Using LDA in VASP 6.6.1, we will calculate the surface energy of 10 films with (0001) faces one by one until we find one at 0.509 J/m², allowing a deviation of 0.070 J/m². From earlier calculations we already know the mean nearest-neighbour distance of each candidate. The table lists them.

| candidate | crystal structure | film | mean nearest-neighbour distance (Å) |
|---|---|---|---|
| Ag(0001) | P6_3/mmc | 11.7 Å | 2.818 |
| WSi2(0001) | P6_222 | 11.0 Å | 2.483 |
| Ti(0001) | hcp | 9.2 Å | 2.677 |
| Te(0001) | P3_221 | 21.8 Å | 2.880 |
| Al2O3(0001) | R-3c | 12.9 Å | 1.805 |
| Bi(0001) | R-3m | 11.5 Å | 3.049 |
| Fe3Ge(0001) | P6_3/mmc | 8.1 Å | 2.426 |
| Ge(0001) | hcp | 10.0 Å | 2.842 |
| Ti3Pb(0001) | P6_3/mmc | 7.0 Å | 2.816 |
| Hf(0001) | P6/mmm | 13.1 Å | 2.835 |

Here a trend helps: among films with (0001) faces, a larger mean nearest-neighbour distance mostly goes with a lower surface energy, according to earlier results. This guides which candidate to try next.

First on the list is Fe3Ge(0001), which gives a surface energy of 2.051 J/m². The value lies above the target. A crystal with a larger mean nearest-neighbour distance is therefore next: Bi(0001), whose mean nearest-neighbour distance is 3.049 Å. It gives 0.355 J/m². From the last two results, a linear estimate points to a mean nearest-neighbour distance of roughly 2.992 Å. We try Te(0001), whose mean nearest-neighbour distance of 2.880 Å is nearest, and obtain 0.545 J/m². This crystal matches the target, which ends the search after three runs.